### Searching crystals of four elements for a chosen maximum zone-centre phonon frequency without LO shift

Which of these 9 crystals of four elements reaches a maximum zone-centre phonon frequency without LO shift of 780 cm⁻¹? A miss of up to 20 cm⁻¹ is allowed. We compute the maximum zone-centre phonon frequency without LO shift of one candidate after another, using PET-OMat-S in UPET 0.3.1.

Below is the mean nearest-neighbour distance for each candidate. These values come from earlier calculations.

| candidate | structure | mean nearest-neighbour distance (Å) |
|---|---|---|
| Na2MgMn3O8 | R-3m | 1.9903 |
| CaCrB2O6 | R-3 | 1.5427 |
| Ga3InSb2As2 | P3m1 | 2.6002 |
| Hf2Ti2MoN5 | I4mm | 2.1544 |
| Li2AlGaO4 | C2/m | 1.9924 |
| Zr2Hf2NbN5 | R-3m | 2.2477 |
| Ti2NbMoO8 | Pm | 1.9539 |
| MnFe2Ni12Pd | R-3m | 2.5022 |
| Nb3CoNi4Si4 | Pm | 2.3763 |

We use a rule from earlier results for crystals of four elements. A larger mean nearest-neighbour distance usually comes with a lower maximum zone-centre phonon frequency without LO shift. This guides the choice.

Our first choice is Na2MgMn3O8. The calculation gives 639 cm⁻¹. That is too low. So we pick a crystal with a smaller mean nearest-neighbour distance: Ti2NbMoO8, whose mean nearest-neighbour distance is 1.9539 Å. It gives 767 cm⁻¹. This is the crystal we were looking for.